We search 15 crystals that contain copper for a density of 6.1 g/cm³, within 0.4 g/cm³, calculating one candidate at a time with MACE-MPA-0 in MACE 0.3.16.

The table below gives the mean atomic mass of each candidate, which is already known.

| candidate | mean atomic mass (u) |
|---|---|
| CuAu (CsCl type) | 130.26 |
| AlCu2Ir (P4/mmm) | 86.57 |
| CuIr (P4/mmm) | 127.88 |
| Y2ScCu3O6 (C2/m) | 42.45 |
| NbCu6Mo (P4/mmm) | 71.27 |
| CuAu (Pmmn) | 130.26 |
| BaSr3Cu4O8 (Cm) | 48.90 |
| TiAlNiCu (F-43m) | 49.27 |
| NaInCu2O4 (Amm2) | 41.11 |
| InCuSn2 (P-6m2) | 103.95 |
| Cu3Au3Sn2 (P-6m2) | 127.37 |
| Al6Cu (C2/m) | 32.21 |
| ZnCdCu2O4 (P4/mmm) | 46.11 |
| ZnCuO2 (P-4m2) | 40.23 |
| CoCuAs2P2 (P-1) | 55.71 |

Since earlier results for crystals that contain copper show that a higher mean atomic mass mostly comes with a higher density, we choose the next candidate with this in mind. For the first candidate, ZnCuO2, the calculation gives 5.5 g/cm³. Since the result is below the target, we turn to a crystal with a higher mean atomic mass, namely BaSr3Cu4O8 (48.90 u). It gives 5.3 g/cm³. The result for BaSr3Cu4O8 does not follow the expected trend and lies further from the target. So the mean atomic mass is not all that counts, and the search goes on. Since the result is below the target, we turn to a crystal with a higher mean atomic mass, namely CoCuAs2P2 (55.71 u). It gives 5.8 g/cm³. This is the crystal we were looking for, so the search ends here after three runs.